Calculations with AM05 in Quantum ESPRESSO, one candidate at a time, are to find which of 10 crystals of space group Cm has a minimum direct gap of 1.739 eV within 0.080 eV. The crystal structures had been relaxed beforehand with PBE.

Already known for each candidate is the mean atomic mass, listed as follows.

\begin{tabular}{lr}
\hline
candidate & mean atomic mass (u) \\
\hline
Mg3ZnSe4 & 56.77 \\
Ga4As3P & 66.83 \\
Mg3ZnO4 & 25.29 \\
Tl6SbAsO6 & 108.50 \\
Si5Ge6Sn & 57.91 \\
Sc2AlGa3N6 & 34.18 \\
ScAlO3 & 23.99 \\
Al2GaAs2P & 50.75 \\
Al4As3P & 45.46 \\
Tl6BiSbO6 & 118.07 \\
\hline
\end{tabular}

For crystals of space group Cm, earlier results show that a higher mean atomic mass mostly goes with a smaller minimum direct gap, and this guides the choice.

1. The first candidate is Al2GaAs2P, with a minimum direct gap of 1.520 eV.
2. Since the result is too low, Al4As3P is taken next, with its lower mean atomic mass of 45.46 u. It gives 1.707 eV.

At 1.707 eV, Al4As3P meets the target, after two runs in all.